**A search among bismuth-doped crystals for a chosen maximum gap near the Fermi level**

In this section I look among 10 bismuth-doped crystals for one whose maximum gap near the Fermi level is 0.31 eV, to within 0.05 eV. Each candidate was calculated in turn with PBEsol, using VASP. The table below gives the distance to the site's neighbours for each candidate, as obtained in earlier calculations.

| candidate | crystal structure | defect | mean distance to neighbours (Å) |
|---|---|---|---|
| SiS2 | P2_1/c | Bi-doped, cell of 36 atoms | 2.6170 |
| MgAlInO4 | R3m | Bi-doped, cell of 28 atoms | 2.2283 |
| Sn4Se3S5 | R3m | Bi-doped, cell of 24 atoms | 2.7863 |
| Si4Ge | R-3m | Bi-doped, cell of 30 atoms | 2.6439 |
| SnSiO4 | P-42_1m | Bi-doped, cell of 24 atoms | 2.1647 |
| HfTeSe | – | Bi-doped, sheet, cell of 36 atoms | 3.0393 |
| TiMnO3 | R3c | Bi-doped, cell of 40 atoms | 2.3018 |
| CdPb3Se4 | R-3m | Bi-doped, cell of 32 atoms | 2.9719 |
| MgZn3O4 | Amm2 | Bi-doped, cell of 32 atoms | 2.2431 |
| MgZnO2 | P3m1 | Bi-doped, cell of 32 atoms | 2.2212 |

In earlier results for bismuth-doped crystals, the distance to the site's neighbours and the maximum gap near the Fermi level have mostly moved in opposite directions, a larger distance to the site's neighbours going with a smaller maximum gap near the Fermi level. I follow this trend in picking the next candidate. The first candidate is Bi-doped MgAlInO4, with a maximum gap near the Fermi level of 1.90 eV. The result is above the target. Moving to a larger distance to the site's neighbours, I took Bi-doped HfTeSe, at 3.0393 Å, which gives 0.26 eV. The calculation for Bi-doped HfTeSe gives 0.26 eV, which satisfies the target. I needed two runs in all.